Adjusting pressure to obtain a given elastic constant C44 for MoP (WC type)

At which pressure does the elastic constant C44 of MoP (WC type) come to 205 GPa, within 1 GPa? I settle this with PBEsol calculations in VASP. The set of settings I can compute is fixed to 0, 2, 4, 6 and 8 GPa, and no other setting can be checked.

I begin with a run at 2 GPa and obtain 189 GPa. This is too low. With only one run, I cannot tell which way to go, so I try 0 GPa next. It gives 183 GPa.

A straight line through the last two runs reaches the target at about 7.3 GPa. The nearest available setting is 8 GPa, which gives 205 GPa. The result lies within the tolerance. I end the search after three runs.

Below, the runs described in this protocol are given in the order in which I made them.

| pressure (GPa) | C44 (GPa) |
|---|---|
| 2 | 189 |
| 0 | 183 |
| 8 | 205 |